Selecting one of the crystals of three elements by its volume per atom

The question is which of 11 crystals of three elements reaches a volume per atom of 24.879 Å³ to within 0.400 Å³. Candidates are calculated one after another with r2SCAN+D3(BJ) in VASP.

Known mean atomic mass of the candidates:

```
candidate  structure  mean atomic mass (u)
AlGa3P4        P-4m2                  45.0
Ti4Se7S         P3m1                  64.7
GaIn3S4           Pm                  67.8
Zr2Se3S           Cm                  75.2
Nb2CS2          R-3m                  52.4
Bi8TeSe3        P3m1                 169.7
ZnSnO2            Pm                  54.0
GePBr         P6_3mc                  61.2
W5Se4S6           Cm                  95.2
NbSbS4            Cm                  57.2
Ga3InSe4          Cm                  80.0
```

For crystals of three elements, previous results show that the volume per atom is mostly larger where the mean atomic mass is higher. The next candidate is chosen with this in mind. Ti4Se7S is calculated first, giving a volume per atom of 21.710 Å³. The result falls short of the target. The next candidate therefore has a higher mean atomic mass: Ga3InSe4 (80.0 u), which gives 25.752 Å³. Joining the two latest results by a straight line places the target near a mean atomic mass of 76.7 u. Zr2Se3S, with 75.2 u, is the nearest remaining candidate and yields 24.882 Å³. That identifies the crystal in question, and the search stops here.